Which of 9 point defects in crystals that contain carbon has a defect formation energy of 1.60 eV, within 0.10 eV? Candidates are calculated one at a time, using SevenNet-0+D3(BJ) in SevenNet.

The table lists the maximum shift of a host atom for each candidate. The values come from earlier calculations.

| candidate | crystal structure | defect | max. shift of a host atom (Å) |
|---|---|---|---|
| LiC | Immm | C interstitial, cell of 33 atoms | 0.99 |
| SiC | P6_3mc | C vacancy (site 1 of 3), cell of 47 atoms | 0.02 |
| Si2PbC3 | P6_3mc | Pb vacancy, cell of 35 atoms | 1.04 |
| Y3TlC | Pm-3m | C vacancy, cell of 39 atoms | 0.03 |
| Al4C3 | R-3m | Al vacancy (1-fold site), cell of 48 atoms | 0.20 |
| In2CS | R3m | S vacancy, cell of 27 atoms | 0.37 |
| H6C6Br3N | P2_1/m | H vacancy (site 3 of 5), cell of 31 atoms | 0.25 |
| Ge2CO2 | I-4m2 | Ge-on-C antisite, −0.5% biaxial strain in the (001) plane, cell of 25 atoms | 0.63 |
| ZrSiC2 | P3m1 | Zr-on-Si antisite (site 1 of 3), cell of 36 atoms | 0.27 |

The choice is guided by earlier results for point defects in crystals that contain carbon. There, a larger maximum shift of a host atom usually means a lower defect formation energy.

The Al vacancy in Al4C3 is calculated first. It gives 4.19 eV.

The value lies above the target. A candidate with a larger maximum shift of a host atom is needed. The C interstitial in LiC, at 0.99 Å, gives 1.64 eV.

The result matches 1.60 eV. This crystal is the answer.